We look for a band gap of 1.574 eV, within 0.100 eV, among 12 crystals of 5 elements. Each candidate is calculated in turn with revTPSS in VASP. The crystal structures were relaxed beforehand with PBE, a different method from the one used for these values. The mean atomic mass of each candidate is already known and is listed below.

| candidate | structure | mean atomic mass (u) |
|---|---|---|
| RbLaMgMoO6 | F-43m | 44 |
| NbWMo2Si4Ge4 | P1 | 73 |
| ZrHfNbGeO8 | P222 | 47 |
| NaLiNbSbO6 | R3 | 34 |
| ScAlGaInO6 | R3 | 35 |
| Ni2Pd2Te2SeS | P3m1 | 87 |
| Ba3Sr3Pb2SO | I-42m | 114 |
| Li4Cd2SiGeO8 | C2 | 30 |
| Cs2HgPdICl5 | I4mm | 88 |
| Sr2Fe2S2OF2 | I4/mmm | 45 |
| NaSc3HgSb2As2 | Cmm2 | 84 |
| Ti3Co2NiSi2Ge | Pm | 50 |

In previous results for crystals of 5 elements, the band gap is mostly smaller when the mean atomic mass is higher. That trend guides which candidate to try.

The first candidate is NbWMo2Si4Ge4, with a band gap of 0.000 eV.

The result is too low. We move to a crystal with a lower mean atomic mass, ScAlGaInO6 (35 u), which gives 3.185 eV.

A straight line through the last two results puts the target at a mean atomic mass of about 54 u. Of the crystals left, Ti3Co2NiSi2Ge comes nearest, at 50 u, and gives 0.000 eV.

From the last two results, a straight line meets the target at a mean atomic mass of roughly 43 u. Among those left, RbLaMgMoO6 is nearest with 44 u, and its result is 2.003 eV.

The linear estimate from the last two results is a mean atomic mass of about 45 u. The closest remaining candidate is Sr2Fe2S2OF2 (45 u). It gives 0.000 eV.

The runs are finished, with no crystal reaching the target. The search rule and the results collected so far suggest a mean atomic mass between 44 u and 45 u. Among the candidates not yet tried, none falls between these two values. The best result came from RbLaMgMoO6, at 2.003 eV.